Runs with PET-OMAD-S in UPET are used to find a crystal with a density of 4.3 g/cm³, within 0.3 g/cm³. There are 14 crystals of space group P3m1 to choose from, and they are calculated one at a time. The mean atomic mass is known for all candidates. The table lists it.

\begin{tabular}{lr}
\hline
candidate & mean atomic mass (u) \\
\hline
TaNbVN3 & 61.1 \\
Ga3BiSbP & 95.1 \\
Sc3Al2BN6 & 23.6 \\
InCuAu2Sb & 138.8 \\
TaVWC3 & 75.3 \\
Y3Sc2GaN6 & 42.5 \\
B3AsPN & 25.4 \\
AlMo & 61.5 \\
Mg3Cd3Se2S4 & 58.0 \\
Ga2InSbN2 & 67.3 \\
Si7Sn5 & 65.8 \\
Zn2CdTe3 & 104.3 \\
Al2InP3 & 43.6 \\
Si2C & 22.7 \\
\hline
\end{tabular}

Within crystals of space group P3m1, the density is mostly higher where the mean atomic mass is higher. This rule from earlier results directs the search.

1. Y3Sc2GaN6 is calculated first. It gives 5.7 g/cm³.
2. The value is above the target. The next candidate should have a lower mean atomic mass. B3AsPN has 25.4 u, and it gives 4.1 g/cm³.

The target of 4.3 g/cm³ is reached within the tolerance. This crystal is the answer, found after two runs.